Using the unnamed code with PBEsol, the maximum zone-centre phonon frequency without LO shift is calculated for one candidate at a time, to find which of 12 crystals that contain magnesium has a value of 228.88 cm⁻¹, within 30.00 cm⁻¹.

The table below lists the bulk modulus of each candidate, taken from earlier calculations.

\begin{tabular}{lrr}
\hline
candidate & structure & bulk modulus (GPa) \\
\hline
MgPbSeS & P4/mmm & 60 \\
Mg3Hg3Te4Se2 & P3m1 & 41 \\
Ba3MgO & Pm-3m & 30 \\
SrMg2ZnIn & I4mm & 39 \\
MgCu3O4 & P4/mmm & 189 \\
Mg2HfTiO6 & P4/mmm & 183 \\
MgSnP & P4/nmm & 59 \\
Mg4HfSiO8 & F-43m & 156 \\
MgZr2Ti & P4/mmm & 78 \\
Mg3TeSeS & P3m1 & 45 \\
MgHf2ZnO6 & R3 & 161 \\
Li2MgSiSe3S & Cm & 39 \\
\hline
\end{tabular}

Earlier results for crystals that contain magnesium show that those with a higher bulk modulus mostly also have a higher maximum zone-centre phonon frequency without LO shift. This was used to guide the choice of candidates.

Starting with Mg3Hg3Te4Se2, the maximum zone-centre phonon frequency without LO shift comes out as 279.72 cm⁻¹. Since the result is above the target, a crystal with a lower bulk modulus is chosen next. This is Ba3MgO, whose bulk modulus is 30 GPa, and it gives 138.42 cm⁻¹. This is too low, so the next candidate has a higher bulk modulus: SrMg2ZnIn, with 39 GPa. It gives 233.77 cm⁻¹. The result is within the tolerance, which means this crystal is the answer, found after three runs.